# Finding the pressure that gives MgIrP2 (R3m) the wanted lattice parameter c

Which pressure gives MgIrP2 (R3m) a lattice parameter c of 19.432 Å, within 0.010 Å? Calculations with PBE in VASP 6.6.1 will tell us. Before guessing, remember that the setting can only be 0, 1, 2 and 3 GPa, because those are the runs we are able to do.

At 3 GPa, the first calculation comes out at 19.167 Å. Here is the reasoning. The value is too low, and pressure usually shortens the lattice parameters. Following that, we pick 1 GPa and get 19.341 Å.

Put a straight line through the last two results and it crosses the target around 0.0 GPa. The closest setting on offer is 0 GPa, which gives 19.436 Å. Here the result is inside the tolerance, and the search is done after three runs.